Target: a minimum direct gap of 2.37 eV, within 0.07 eV, among 15 crystals of space group P-4m2. Candidates were calculated one by one with PBE in Quantum ESPRESSO.

From earlier calculations, the candidates have the following formation energies:

```json
[
  {"candidate": "Zr2NiPtGe2", "formation energy (eV/atom)": -0.8787},
  {"candidate": "Be2TeS", "formation energy (eV/atom)": -0.6165},
  {"candidate": "ZrTi3O8", "formation energy (eV/atom)": -3.1133},
  {"candidate": "ZrSiO4", "formation energy (eV/atom)": -2.5184},
  {"candidate": "Mg2TeS", "formation energy (eV/atom)": -1.1033},
  {"candidate": "Cd2TeS", "formation energy (eV/atom)": -0.5095},
  {"candidate": "CaZn5O6", "formation energy (eV/atom)": -1.6175},
  {"candidate": "TiGeO4", "formation energy (eV/atom)": -2.1502},
  {"candidate": "Al2AsP", "formation energy (eV/atom)": -0.5552},
  {"candidate": "CsTiCuN2", "formation energy (eV/atom)": -0.5076},
  {"candidate": "ZrHf2SiO8", "formation energy (eV/atom)": -2.9508},
  {"candidate": "YAlN2", "formation energy (eV/atom)": -1.1940},
  {"candidate": "ZrHfTi2O8", "formation energy (eV/atom)": -3.1256},
  {"candidate": "Zr3HfS8", "formation energy (eV/atom)": -1.3471},
  {"candidate": "LuNbO4", "formation energy (eV/atom)": -2.9974}
]
```

For crystals of space group P-4m2, earlier results show that a higher formation energy mostly goes with a smaller minimum direct gap. The choice of candidate follows this. The search starts with CsTiCuN2, giving 1.01 eV. The result is below the target, so we moved to ZrHf2SiO8, whose formation energy is lower at −2.9508 eV/atom. It gives 1.76 eV. The value is too low, so the next candidate, ZrTi3O8, has a lower formation energy (−3.1133 eV/atom). It yields 2.23 eV. Below the target, hence a lower formation energy: ZrHfTi2O8, with −3.1256 eV/atom, gives 2.38 eV. This is the crystal sought, so the search ends here.